## A search of crystals of space group Pnma that contain selenium for a given band gap

The question to be answered is which of 11 crystals of space group Pnma that contain selenium has a band gap of 1.26 eV, within 0.07 eV. The band gap is calculated for one candidate at a time with r2SCAN+D3(BJ) in the unnamed plane-wave code. The table below lists the mean nearest-neighbour distance of the candidates, taken from earlier calculations.

```
candidate	mean nearest-neighbour distance (Å)
In2Se3	2.592
Se2C	1.692
MoTeSe	2.589
H4SeCN2	1.161
Bi2Se3	2.776
WTeSe	2.591
SeC	1.667
SeC2S2N2	1.462
BiSeBr	2.839
Sb2Se3	2.641
MoSeS	2.440
```

Earlier results for crystals of space group Pnma that contain selenium show a tendency for a larger mean nearest-neighbour distance to go with a smaller band gap, and this tendency guides the search.

The search is begun with SeC, for which 2.71 eV is obtained. The value lies above the target. A candidate with a larger mean nearest-neighbour distance is therefore needed, and Bi2Se3, with 2.776 Å, is calculated, giving 1.30 eV. The crystal sought has thus been found, after two runs.